To find which of 10 crystals that contain sodium has a band gap of 1.565 eV within 0.100 eV, I calculated the candidates one by one using GPAW at the HSE06@PBE level. The structures used here had previously been relaxed with PBEsol.

Below, each candidate is listed with its mean atomic mass, which is already known.

\begin{tabular}{lrr}
\hline
candidate & structure & mean atomic mass (u) \\
\hline
NaNbSe2 & P6\_3/mmc & 68.46 \\
Na2Cd3Se2S2 & Cmm2 & 67.25 \\
NaAg3I4 & P-43m & 106.78 \\
NaHF2 & R-3m & 15.50 \\
K2NaBiF6 & P4/mmm & 42.42 \\
Na3SbS4 & I-43m & 39.87 \\
Na5AgTe3 & P-62m & 67.29 \\
Na8Tl2Br2Cl7F & Pm & 50.98 \\
BaNaP & P-62m & 63.76 \\
Na2PtCl6 & Fm-3m & 50.42 \\
\hline
\end{tabular}

For crystals that contain sodium, earlier results indicate that the band gap is mostly smaller where the mean atomic mass is higher. I chose the candidates accordingly.

I began with Na8Tl2Br2Cl7F, which gave 4.171 eV.

To bring the value down, I chose NaNbSe2, whose mean atomic mass is higher at 68.46 u. Its result was 0.839 eV.

From the last two results, a linear estimate pointed to a mean atomic mass of about 64.65 u. Among the remaining candidates, BaNaP was closest, with 63.76 u, and its result was 1.560 eV.

That places the crystal within the tolerance, and the search among the candidates ended there.